There are 13 crystals that contain aluminium to choose from, and the goal is an effective electron mass of 0.158 mₑ within 0.020 mₑ. Candidates are calculated in turn with r2SCAN in VASP.

For each candidate, the minimum direct gap from earlier calculations is as follows.

```
candidate,structure,minimum direct gap (eV)
ZrAlAu,half-Heusler,0.737
AlGaAg2Se4,I-4,1.278
LaSc5Al2O12,Cm,4.486
AlGa4BN6,P3m1,2.882
Al2SnPbO6,I-42m,1.744
AlGa2As2P,P3m1,1.541
Sc2Al3InN6,Amm2,2.194
La2ScAlO6,I4/m,4.001
AlGaIn4P6,Cm,1.433
AlGa2As3,P6_3mc,1.215
AlIn4Sb5,I-4m2,0.364
Al2Ga2SbAs2P,Aem2,1.161
AlGa2Sb2P,P3m1,0.531
```

In earlier results for crystals that contain aluminium, the minimum direct gap and the effective electron mass mostly rise together. A larger minimum direct gap therefore points to a larger effective electron mass, and that guides the choice.

The first candidate is LaSc5Al2O12, with an effective electron mass of 2.901 mₑ.

To bring the value down, the next candidate has a smaller minimum direct gap: AlIn4Sb5 (0.364 eV). The result is 0.025 mₑ.

The straight line through the two most recent results crosses the target at a minimum direct gap of about 0.555 eV. AlGa2Sb2P, at 0.531 eV, is the closest candidate left and gives 0.166 mₑ.

That result is within the tolerance of the target, so this is the crystal the search was after.